Pressure as a control on the density of Nb4MoN5 (R-3m)

We sought the pressure at which the density of Nb4MoN5 (R-3m) reached 8.899 g/cm³ to within 0.020 g/cm³, using r2SCAN calculations in the unnamed code. Only the settings 0, 5, 10 and 20 GPa were accessible to the calculations.

We started at 0 GPa, which gave 8.416 g/cm³. Because pressure raises the density, and the value so far was too low, we moved to 10 GPa. It gave 8.663 g/cm³. From a straight line through the last two points, the target lay at about 19.6 GPa. The run at 20 GPa, the nearest setting, gave 8.888 g/cm³. This met the target of 8.899 g/cm³ within the tolerance after three runs in total.

The runs described above are summarised below in chronological order.

```
pressure (GPa)  density (g/cm³)
0                         8.416
10                        8.663
20                        8.888
```